### Searching crystals that contain nitrogen for a target band gap

Here we go through 10 crystals that contain nitrogen, calculating the band gap of one at a time with PBEsol in VASP, until one reaches 0.7 eV within 0.1 eV. The structures used here come from an earlier relaxation with PBE.

The mean atomic mass is already known for every candidate and is listed below.

| candidate | structure | mean atomic mass (u) |
|---|---|---|
| Nb4CN3 | P-3m1 | 53.21 |
| ScAl2GaB2N6 | Cm | 22.86 |
| Si5GeN8 | Pm | 23.22 |
| HfTiN2O | Cc | 54.07 |
| SiGeN2O | Cm | 28.95 |
| YAlGaN3 | Cm | 37.94 |
| ScInN2 | Amm2 | 46.95 |
| TiNb3N4 | P-6m2 | 47.83 |
| HfTa2CrN4 | P3m1 | 81.05 |
| GaAl3N4 | P3m1 | 25.84 |

Earlier work on crystals that contain nitrogen shows that their band gaps mostly fall as their mean atomic masses grow, so the mean atomic mass of a candidate is a fair guide to its band gap.

For Nb4CN3, the first candidate, the band gap is 0.0 eV. That falls short. A crystal with a lower mean atomic mass is next, namely ScInN2 at 46.95 u, giving 0.8 eV. This crystal is the one we were looking for.